# Finding the share of Ge replaced by C that gives Si4Ge3Sn (P3m1) a chosen volume per atom

Our goal: tune the share of Ge replaced by C until the volume per atom of Si4Ge3Sn (P3m1) comes to 14.5 Å³, to within 0.4 Å³. Each run is an r2SCAN calculation done in the unnamed code. The settings we can run are 0, 33.3, 50, 83.3 and 100 %, and those are the only ones available to us.

Starting at 100 %, we get 13.4 Å³. Starting at the edge of the available settings gave a value below what we want. Nothing lies past that edge, so the search can only continue inward, with 50 %. That run gives 18.5 Å³. If we draw a straight line through the last two points, it hits the target near 89 %. So we run at 83.3 %, the closest available setting, and get 15.4 Å³. The settings 83.3 % and 100 % are next to each other, and the target of 14.5 Å³ falls between their results. Neither is close enough. The better of the two is 83.3 %, giving 15.4 Å³. If we join the two results with a straight line, it reaches the target at about 91 %.